Finding a crystal of chosen substitution energy among hydrogen-doped crystals

This brief searches 16 hydrogen-doped crystals for a substitution energy of 6.625 eV within 0.200 eV. Candidates are calculated one by one with PBEsol in VASP.

For each candidate, the change in volume per atom from earlier calculations is as follows.

| candidate | crystal structure | defect | change in volume (%) |
|---|---|---|---|
| ZrO2 | P4_2/nmc | H-doped, cell of 24 atoms | -0.74 |
| LiF | wurtzite | H-doped, cell of 36 atoms | 0.01 |
| Zr2HfCN2 | P3m1 | H-doped, cell of 24 atoms | 0.04 |
| MgZnO2 | Pm | H-doped, cell of 32 atoms | 1.53 |
| SrSiO3 | P-1 | H-doped, cell of 30 atoms | 1.81 |
| Mg2ZnO3 | Immm | H-doped, cell of 30 atoms | 2.26 |
| BaSrNb2O6 | Fm-3m | H-doped, cell of 30 atoms | -0.08 |
| Ta2O5 | Cmmm | H-doped, cell of 28 atoms | -0.54 |
| SrTiO3 | P4/mbm | H-doped, cell of 30 atoms | 0.04 |
| Zr3O | R-3c | H-doped, cell of 32 atoms | -0.02 |
| TiN | rock salt | H-doped, cell of 32 atoms | -0.18 |
| Hf3CN2 | P2/m | H-doped, cell of 24 atoms | -0.16 |
| OsO2 | P4_2/mnm | H-doped, cell of 24 atoms | -0.73 |
| Si4GeC3 | P-43m | H-doped, cell of 32 atoms | -0.41 |
| Si3Bi2O9 | P6_3/m | H-doped, cell of 28 atoms | 0.80 |
| GeO2 | Pbcn | H-doped, cell of 24 atoms | 2.39 |

Earlier results for hydrogen-doped crystals show that those with a larger change in volume per atom mostly have a higher substitution energy, which guides the choice.

1. The first candidate is H-doped LiF, with a substitution energy of 5.197 eV.
2. The last result is too low, so a crystal with a larger change in volume per atom comes next: H-doped Si3Bi2O9, at 0.80 %. It gives 6.443 eV.

That matches the target of 6.625 eV within the tolerance, so this is the crystal looked for, found after two runs.